### Determination of the strain along [100] under uniaxial stress at which Ta2NbSbO10 (Pm) attains a specified minimum direct gap

A value of the strain along [100] under uniaxial stress is sought for which Ta2NbSbO10 (Pm) has a minimum direct gap of 1.24 eV, within 0.03 eV. The minimum direct gap is calculated with PBE using SIESTA. The available settings are restricted to -1, 0, +1 and +2 %.

At 0 %, a value of 1.51 eV is obtained. The value is above the target, and the direction of change is not yet known, so +1 % is tried next. It gives 1.34 eV.

A straight line through the last two runs reaches the target at about +1.6 %. The nearest available setting, +2 %, gives 1.17 eV. The search ends without a suitable setting. The neighbouring settings +1 % and +2 % give results on either side of the target, 1.24 eV, and both lie outside the tolerance. The nearest result, 1.17 eV, belongs to +2 %. Linear interpolation places the target at about +1.6 %.